The target is an elastic constant C12 of 62 GPa, within 2 GPa, among 15 crystals that contain arsenic. Each candidate is calculated in turn with PET-OMat-S, using UPET. Known values of the volume per atom from earlier calculations are collected for all candidates here.

```
candidate    structure  volume per atom (Å³)
LaZn2SnAs       P4/nmm                  22.7
Al3BiSbAs         P3m1                  28.9
AlGa2In3As6       P3m1                  26.7
Al4Sb3As           R3m                  28.5
B4AsP3           I-42m                  12.3
Ga7As5P2           R3m                  22.9
Al4InAs2P3         R3m                  23.0
CsCu4As3        P4/mmm                  21.1
Ga6AsN5           P31m                  13.3
TiAs         NiAs type                  17.8
Ca3Ag3AsP2         P-6                  20.7
Ru6GeAs           R-3m                  14.3
Al3As2N          I-4m2                  18.2
Al4As2PN           R3m                  19.4
Ga4SbAs3        P6_3mc                  25.3
```

Among crystals that contain arsenic, a larger volume per atom has mostly gone with a lower elastic constant C12 in earlier results, and the search uses this to choose.

A first calculation, for B4AsP3, yields 67 GPa.

Since the result exceeds the target, Ru6GeAs follows, its volume per atom being larger at 14.3 Å³. The result is 237 GPa.

With Ru6GeAs, the result moves the wrong way, which shows that volume per atom alone does not decide the outcome. With the result too high, Al3BiSbAs is chosen for its larger volume per atom of 28.9 Å³. It returns 30 GPa.

From a linear estimate the target lies near a volume per atom of 26.6 Å³. Among the candidates left, AlGa2In3As6 at 26.7 Å³ is closest. It returns 36 GPa.

Linear estimate: a volume per atom near 17.2 Å³. The closest remaining candidate is TiAs, at 17.8 Å³, with a result of 61 GPa.

That value meets the target of 62 GPa, so this crystal is the one looked for.